I want to find, among 11 crystals of space group Pmm2, one with a Debye temperature of 346 K, within 9 K. I compute the candidates one after another with PBEsol in VASP.

I use the known mean atomic mass of each candidate, given in this table:

| candidate | mean atomic mass (u) |
|---|---|
| CaTi2PbO6 | 43.9 |
| AlIn3As4 | 83.9 |
| AlIn3P4 | 61.9 |
| CoCu3 | 62.4 |
| AlIn3Sb4 | 107.3 |
| AlIn3N4 | 53.4 |
| Al3GaBiSb3 | 90.6 |
| Ga4Sb3P | 84.4 |
| Al3InSb2As2 | 73.6 |
| MgPbTeSe | 109.5 |
| Ta2WMoN4 | 87.2 |

Earlier results for crystals of space group Pmm2 show that those with a higher mean atomic mass mostly have a lower Debye temperature. I use this to guide the choice of the next candidate. My first calculation is for AlIn3As4. It gives 264 K. Since the result falls short of the target, I choose Al3InSb2As2, with a lower mean atomic mass of 73.6 u. It yields 286 K. I estimate with a straight line through the last two results that the target lies at a mean atomic mass of about 45.5 u. The nearest remaining candidate, CaTi2PbO6 (43.9 u), gives 349 K. With this crystal the target is met, and I end the search after three runs.